Biaxial strain in the (001) plane as a control parameter for the mean nearest-neighbour distance of AlP (zinc blende)

At which biaxial strain in the (001) plane does the mean nearest-neighbour distance of AlP (zinc blende) reach 2.3860 Å, within 0.0010 Å? This section answers the question with rSCAN calculations in GPAW. Calculations are available only at -1, 0, +1 and +2 %.

The first run, at 0 %, gives 2.3698 Å.

It is known that stretching a crystal usually moves its atoms apart. Given a result that is too low, the search continued with +1 %, which gave 2.3779 Å.

A linear estimate from the last two runs places the target near +2.0 %. The closest setting that can be used is +2 %, and it yields 2.3861 Å.

The result is close enough to 2.3860 Å to lie within the tolerance, so the search stops here.